For ZnCdSn2O6 (R3), the question is which biaxial strain in the (10-10) plane gives a density of 7.053 g/cm³ within 0.010 g/cm³. Each run is a PBEsol calculation in VASP 6.6.1. The entries for this crystal cover -2.25, -1.5, -0.75 and 0 % and no other settings.

The search begins at 0 % with a result of 6.956 g/cm³.

So far the value is too low. It is known that stretching a crystal usually lowers its density. Accordingly −1.5 % is tried next and yields 7.074 g/cm³.

The results at −1.5 % and 0 % enclose the target, so the search continues at −0.75 %, with 7.016 g/cm³.

Between the neighbouring settings −1.5 % and −0.75 %, the result crosses the target of 7.053 g/cm³, but both values miss the tolerance. Closest is −1.5 %, giving 7.074 g/cm³. A straight line through the two results meets the target at roughly −1.23 %.